We look among 11 films with (001) faces that contain germanium for a work function of 4.62 eV within 0.02 eV, calculating one candidate after another with LDA in GPAW.

Known mean nearest-neighbour distances of the candidates, from earlier calculations:

| candidate | crystal structure | film | mean nearest-neighbour distance (Å) |
|---|---|---|---|
| PtGe(001) | Pnma | 12.1 Å | 2.46 |
| WSiGe(001) | Cmcm | 9.2 Å | 2.53 |
| PtMo2Ge(001) | – | 10 Å, Ge at the surface | 2.71 |
| Lu2Hf3Ge10(001) | – | 9 Å, Lu at the surface | 2.62 |
| HfGe2(001) | Cmcm | 5.6 Å | 2.61 |
| Hf3Nb2Ge10(001) | – | 9 Å, Nb at the surface | 2.60 |
| Co2SiGe(001) | P2_1 | 13.4 Å | 2.27 |
| RuGe(001) | P2_13 | 4.8 Å | 2.37 |
| W3Si4Ge2(001) | C2/m | 13.7 Å | 2.54 |
| MoSiGe(001) | – | 8 Å, Ge at the surface | 2.58 |
| Zr2Hf3Ge10(001) | – | 9 Å, Zr at the surface | 2.61 |

Guide: for films with (001) faces that contain germanium, earlier results show a smaller work function mostly where the mean nearest-neighbour distance is larger. The first run, for Lu2Hf3Ge10(001), gives 4.08 eV. The result is too low. Co2SiGe(001), with the smaller mean nearest-neighbour distance of 2.27 Å, follows and gives 4.81 eV. A linear estimate places the target near a mean nearest-neighbour distance of 2.36 Å. Of the remaining candidates, RuGe(001) (2.37 Å) is closest and yields 4.90 eV. Against the rule of thumb, RuGe(001) lands further from the target. Mean nearest-neighbour distance alone does not decide, and the search goes on. To come down, the search turns to a larger mean nearest-neighbour distance: WSiGe(001) (mean nearest-neighbour distance 2.53 Å) yields 4.63 eV. This is the crystal sought. The search took four runs.